Problem: for Cr2Al (I4/mmm), which strain along [100] under uniaxial stress brings the Fermi velocity to 3.044 ×10⁵ m/s within 0.005 ×10⁵ m/s? Each trial is an MS-B86bl calculation in VASP. The structures had been relaxed beforehand with a different method, r2SCAN. The search is restricted to -2, -1, 0, +1 and +2 %, since no other settings can be run.

At 0 %, the first run gives 3.088 ×10⁵ m/s.
The value is above the target, but one point gives no direction. A second run at −1 % gives 3.102 ×10⁵ m/s.
By a straight line through the last two runs, the target lies at about +3.1 %. Running +2 %, the closest available, yields 3.007 ×10⁵ m/s.
A straight line through the last two runs reaches the target at about +0.8 %. The nearest available setting is +1 %, which gives 3.044 ×10⁵ m/s.
This is within the tolerance, and the search stops here, after four runs.